**Which thickness of a film with (110) faces gives HgTe (zinc blende) the wanted minimum direct gap**

The question was at which thickness of a film with (110) faces the minimum direct gap of HgTe (zinc blende) reached 0.974 eV, within 0.003 eV. We answered it with r2SCAN calculations in VASP 6.6.1. The available settings were 6.9, 9.2, 11.5 and 13.8 Å. No others could be used.

We started at 13.8 Å. The result was 0.588 eV.

The first run sat at the edge of the available settings, and its value came out too low. That left one side to search. 9.2 Å came next and gave 0.972 eV.

That fell within the tolerance. No further run was needed.